For GaIn3Te2S2 (F222), the question is which pressure gives a change in volume per atom of -10.4 %, with a tolerance of 0.6 %. The runs use MACE-MPA-0 in MACE 0.3.16. Calculations are available only at 1.5, 3, 4.5 and 6 GPa.

The calculation at 4.5 GPa, the first in the series, gives -14.7 %. This is below the target. One run does not show which way to go, so a second run is made at 1.5 GPa. It gives -5.9 %. A linear estimate from the two latest runs gives about 3.0 GPa. Running at 3 GPa, the closest available setting, yields -10.5 %. Since the value is now within the tolerance, no further runs are needed. The search took three runs in all.